## Locating a target formation energy among crystals of space group P6_3/mmc

The question is which of 14 crystals of space group P6_3/mmc has a formation energy of -0.7461 eV/atom, within 0.0400 eV/atom. The formation energy is calculated for one candidate at a time with r2SCAN+D3(BJ) in GPAW. Listed below is the volume per atom of every candidate, as obtained in earlier calculations.

```json
[
  {"candidate": "WSe2", "volume per atom (Å³)": 20.5},
  {"candidate": "MoS2", "volume per atom (Å³)": 17.9},
  {"candidate": "TaS2", "volume per atom (Å³)": 19.5},
  {"candidate": "InTe", "volume per atom (Å³)": 35.7},
  {"candidate": "BiI", "volume per atom (Å³)": 46.2},
  {"candidate": "NbS2", "volume per atom (Å³)": 19.5},
  {"candidate": "TiTe2", "volume per atom (Å³)": 27.6},
  {"candidate": "GaTe", "volume per atom (Å³)": 30.3},
  {"candidate": "MoSe2", "volume per atom (Å³)": 20.4},
  {"candidate": "ZrSe2", "volume per atom (Å³)": 25.5},
  {"candidate": "CuS", "volume per atom (Å³)": 16.6},
  {"candidate": "ScHO2", "volume per atom (Å³)": 9.9},
  {"candidate": "CdSe", "volume per atom (Å³)": 26.9},
  {"candidate": "TiSe2", "volume per atom (Å³)": 22.1}
]
```

The choice draws on earlier results for crystals of space group P6_3/mmc: those with a larger volume per atom mostly show a higher formation energy.

For GaTe, the first candidate, the formation energy comes out as -0.4272 eV/atom. The value lies above the target, so the search turns to a smaller volume per atom and takes ZrSe2, at 25.5 Å³. This gives -1.4169 eV/atom. Linear estimation from the last two results suggests a volume per atom of about 28.8 Å³. With 27.6 Å³, TiTe2 is the nearest candidate left. It yields -0.7191 eV/atom. This crystal is the one the search was looking for, found after three runs.